Adjusting the shear strain between [001] and [110] to set the band gap of MgTe (zinc blende)

In this section, the shear strain between [001] and [110] was sought at which the band gap of MgTe (zinc blende) reached 2.937 eV to within 0.010 eV. The runs were made with r2SCAN in the unnamed code. No settings other than 0, +2.25, +4.5 and +6.75 % could be used for the runs.

The first run, at 0 %, gave 3.106 eV.

The first run used the extreme setting at one end of the available range, and its value was already too high. Only settings on one side of it could therefore bring the value down, and the next run used +2.25 %, which gave 3.030 eV.

The last two runs, joined by a straight line, pointed to about +5.0 %. The next run was therefore made at +4.5 %, the nearest setting available, and gave 2.939 eV.

The result was therefore close enough to the target of 2.937 eV, and no further runs were made.